**On the thickness of a film with (001) faces required for a given mean nearest-neighbour distance of AuO2 (I4_1/amd)**

The question considered here is which thickness of a film with (001) faces gives AuO2 (I4_1/amd) a mean nearest-neighbour distance of 2.087 Å, to within 0.003 Å. It is answered with PBEsol calculations carried out in VASP. The set of settings at which calculations were possible is limited to 4.7, 7.1, 9.5 and 11.8 Å.

The first calculation, at 4.7 Å, gives 2.112 Å.

A value that is too high at an extreme setting leaves only one direction open. Accordingly, 9.5 Å was examined next, and it gave 2.065 Å.

With the target bracketed by the runs at 4.7 Å and 9.5 Å, the next calculation is made at 7.1 Å, within that interval, yielding 2.086 Å.

Since this agrees with the target of 2.087 Å to within the tolerance, the search concludes after three runs.

All of the calculations mentioned in the preceding paragraphs are summarised below in chronological order.

| thickness (Å) | mean nearest-neighbour distance (Å) |
|---|---|
| 4.7 | 2.112 |
| 9.5 | 2.065 |
| 7.1 | 2.086 |